Using GPAW and PBE, we search for the thickness of a film with (11-20) faces at which MgBeO2 (P3m1) reaches an ionisation energy of 5.23 eV within 0.01 eV. These values were computed on structures relaxed beforehand with PBEsol. Calculations are available only at the following settings: 4.5, 7.5, 10.5 and 13.5 Å.

We begin at 4.5 Å and obtain 5.44 eV. Here the first result is too high, and it came from an extreme setting. That leaves settings on one side only. Taking 7.5 Å next, we obtain 5.30 eV. That step went the right way but not far enough, so the next run is at 10.5 Å, further on. It gives 5.23 eV. With this result inside the tolerance, the search ends after three runs.